Screening films with (10-10) faces by surface energy

Question: which of 13 films with (10-10) faces has a surface energy of 2.92 J/m², within 0.10 J/m²? We calculate the surface energy with PET-MAD-S 1.6 in UPET, one candidate at a time.

Known mean nearest-neighbour distances of the candidates, from earlier calculations:

```json
[
  {"candidate": "CdAuSn2(10-10)", "crystal structure": "P-3m1", "film": "15.6 Å", "mean nearest-neighbour distance (Å)": 2.8185},
  {"candidate": "Sc2AlN3(10-10)", "crystal structure": "P-3m1", "film": "13.4 Å", "mean nearest-neighbour distance (Å)": 2.0450},
  {"candidate": "ZrHf(10-10)", "crystal structure": "R-3m", "film": "5.5 Å", "mean nearest-neighbour distance (Å)": 2.9581},
  {"candidate": "ScAgGe(10-10)", "crystal structure": "P-62m", "film": "19.7 Å", "mean nearest-neighbour distance (Å)": 2.6917},
  {"candidate": "CdSe(10-10)", "crystal structure": "wurtzite", "film": "3.7 Å", "mean nearest-neighbour distance (Å)": 2.5728},
  {"candidate": "V2WC3(10-10)", "crystal structure": "P-62c", "film": "4.3 Å", "mean nearest-neighbour distance (Å)": 1.9946},
  {"candidate": "MgTe(10-10)", "crystal structure": "wurtzite", "film": "7.9 Å", "mean nearest-neighbour distance (Å)": 2.7210},
  {"candidate": "Zr3CN2(10-10)", "crystal structure": "P-3m1", "film": "8.5 Å", "mean nearest-neighbour distance (Å)": 2.1585},
  {"candidate": "CuAu2Sn3(10-10)", "crystal structure": "P-3m1", "film": "7.4 Å", "mean nearest-neighbour distance (Å)": 2.6685},
  {"candidate": "Ti2NbAl3(10-10)", "crystal structure": "P-3m1", "film": "15.6 Å", "mean nearest-neighbour distance (Å)": 2.6532},
  {"candidate": "Ti2Ga(10-10)", "crystal structure": "P6_3/mmc", "film": "15.5 Å", "mean nearest-neighbour distance (Å)": 2.6278},
  {"candidate": "CaLi2(10-10)", "crystal structure": "P6_3/mmc", "film": "10.6 Å", "mean nearest-neighbour distance (Å)": 3.2261},
  {"candidate": "ZnS(10-10)", "crystal structure": "wurtzite", "film": "9.8 Å", "mean nearest-neighbour distance (Å)": 2.2736}
]
```

Among films with (10-10) faces, a larger mean nearest-neighbour distance has mostly gone with a lower surface energy in earlier results, so the search uses that. The first crystal calculated is CdSe(10-10). Result: 0.29 J/m². The result is below the target, so we move to a smaller mean nearest-neighbour distance. V2WC3(10-10) has 1.9946 Å and gives 3.61 J/m². A linear estimate puts the required mean nearest-neighbour distance at about 2.1148 Å. Among the remaining crystals Zr3CN2(10-10), at 2.1585 Å, is nearest. Its result is 2.89 J/m². That fits, so the search stops with this crystal after three runs.